Searching crystals of space group Cmmm for a given maximum zone-centre phonon frequency without LO shift

The aim is to find, among 10 crystals of space group Cmmm, a crystal whose maximum zone-centre phonon frequency without LO shift is 239 cm⁻¹, to within 20 cm⁻¹. Candidates are calculated one after the other using PBE in VASP. For each candidate, the volume per atom is known from earlier calculations:

| candidate | volume per atom (Å³) |
|---|---|
| AgMo3 | 16.25 |
| ZrHfO4 | 12.89 |
| MgHgF4 | 14.38 |
| MgZnO2 | 12.83 |
| Ta2O5 | 14.15 |
| Si3CO8 | 7.77 |
| AlIn3N4 | 11.96 |
| Zr3GeO8 | 12.24 |
| NbGaO4 | 11.27 |
| NbWSi4 | 14.20 |

For crystals of space group Cmmm, earlier results point to a simple pattern: the volume per atom and the maximum zone-centre phonon frequency without LO shift tend to move in opposite directions. A larger volume per atom mostly means a lower maximum zone-centre phonon frequency without LO shift, and the choice follows from that.

A first calculation for MgZnO2 yields a maximum zone-centre phonon frequency without LO shift of 571 cm⁻¹. Too high. Moving to a larger volume per atom, the next choice is MgHgF4 (14.38 Å³), which yields 456 cm⁻¹. To bring the value down, a crystal with a larger volume per atom is needed. AgMo3, with a volume per atom of 16.25 Å³, gives 243 cm⁻¹. The result falls within the tolerance, so this crystal is the answer and no more candidates need checking.